# Locating the isotropic strain at which Rh (fcc) reaches a set shortest interatomic distance

We search for the isotropic strain that brings the shortest interatomic distance of Rh (fcc) to 2.59 Å, allowing 0.01 Å, using PBEsol in the unnamed code. Only the settings -3, -2.5, -1.5, -1, -0.5, 0, +0.5, +1, +1.5, +2, +2.5 and +3 % can be computed, and the search is restricted to them.

The search begins at 0 %, which gives 2.67 Å. The current result is too high, and stretching the lattice lengthens the bonds. The search accordingly continues with -1.5 % and obtains 2.63 Å.

A linear estimate from the last two runs puts the target near -3.00 %. We run at -3 %, the closest available setting, and obtain 2.59 Å. That meets the target of 2.59 Å within the tolerance. The search ends after three runs.

Every run described above appears in the following table, in order of execution.

```
strain (%)	shortest distance (Å)
0	2.67
-1.5	2.63
-3	2.59
```